The target is a density of 8.5 g/cm³, within 0.2 g/cm³, among 12 crystals of space group Pa-3. Calculations with PET-OMAD-S in UPET 0.3.1 were done for one candidate at a time. The following table lists the known mean atomic mass of each candidate.

```
candidate  mean atomic mass (u)
CuS2                      42.56
OsSe2                    116.06
PdTe2                    120.54
SiSb2                     90.54
FeSe2                     71.26
SnO2                      50.24
NiAs2                     69.51
OsTe2                    148.48
FeS2                      39.99
CoSe2                     72.29
FeTe2                    103.68
NiP2                      40.21
```

In earlier results for crystals of space group Pa-3, the mean atomic mass and the density mostly rise together, with a higher mean atomic mass going with a higher density, and this guided the choice.

I began with NiP2, which gives 5.1 g/cm³.

The value is below the target, so the next candidate has a higher mean atomic mass. This is FeTe2 (103.68 u), which gives 8.6 g/cm³.

Since this is within the tolerance, the search ended here with the crystal that was being looked for, having needed two runs.